Our goal is a work function of 3.980 eV, within 0.030 eV, and the candidates are 12 films that contain germanium. Each is calculated separately with PBE using the unnamed code.

From earlier calculations, we know the mean nearest-neighbour distance of each candidate. The values are collected in the table below.

\begin{tabular}{lrrr}
\hline
candidate & crystal structure & film & mean nearest-neighbour distance (Å) \\
\hline
CoNiSiGe(100) & P2\_1 & 4.6 Å & 2.28 \\
MnFeGe2(001) & P2\_1 & 14.1 Å & 2.41 \\
Si2GeC(11-20) & P3m1 & 5.2 Å & 2.00 \\
W2MoSi4Ge2(110) & Imm2 & 9.3 Å & 2.55 \\
HfTiSi2Ge2(110) & F222 & 10.9 Å & 2.60 \\
TiNbGe4(010) & Amm2 & 9.3 Å & 2.61 \\
TiNbSiGe(010) & Cm & 7.2 Å & 2.60 \\
MoSiGe(100) & Pmn2\_1 & 3.4 Å & 2.46 \\
CeCu2Ge2(100) & I4/mmm & 4.2 Å & 2.56 \\
ZrTiSi2Ge2(110) & F222 & 4.4 Å & 2.57 \\
CoNiGe2(010) & Pmn2\_1 & 16.0 Å & 2.35 \\
SiGe2Pb(11-20) & P3m1 & 10.6 Å & 2.51 \\
\hline
\end{tabular}

Among films that contain germanium, a larger mean nearest-neighbour distance has mostly gone together with a smaller work function in earlier results, and the search uses this to decide which candidate to try.

We start with MoSiGe(100), for which the calculation gives 4.469 eV. Being above the target, the result points toward a larger mean nearest-neighbour distance, so we calculate HfTiSi2Ge2(110) (2.60 Å) and find 3.962 eV. This is within the tolerance around the target of 3.980 eV, so the crystal sought has been found.